Using biaxial strain in the (001) plane to adjust the in-plane stress of V4GaS8 (F-43m)

Our task is to find the biaxial strain in the (001) plane that brings the in-plane stress of V4GaS8 (F-43m) to 1.136 GPa, within 0.200 GPa. Each trial is a calculation with PBEsol, run in VASP. The choice is restricted. Runs are possible at -1.5, -0.75, +0.75 and +1.5 %, and not at values in between.

Our first run is at +1.5 %. It yields 2.189 GPa. Here the result is too high. Since more stretching needs more tensile stress, we can tell where to look rather than guess. The next run uses +0.75 %, and it yields 1.147 GPa. That is close enough to 1.136 GPa, and we can stop here.